Finding the biaxial strain in the (010) plane that gives ZrHf2TiN4 (Cm) its wanted density

For ZrHf2TiN4 (Cm), we search for the biaxial strain in the (010) plane that brings the density to 10.019 g/cm³, within 0.040 g/cm³. Each run uses PBEsol in VASP. Only the settings -3, -1.5, 0, +1.5 and +3 % are available for a run, and the search stays within them.

A first run at −1.5 % returns 10.622 g/cm³. At this point the value is too high. The next run uses +1.5 %, because stretching a crystal usually lowers its density, and it gives 10.210 g/cm³.

Drawing a straight line through the last two results, we expect the target at about +2.9 %. The closest setting we can use is +3 %, which yields 10.006 g/cm³. The search ends here, since the result matches 10.019 g/cm³ within the tolerance.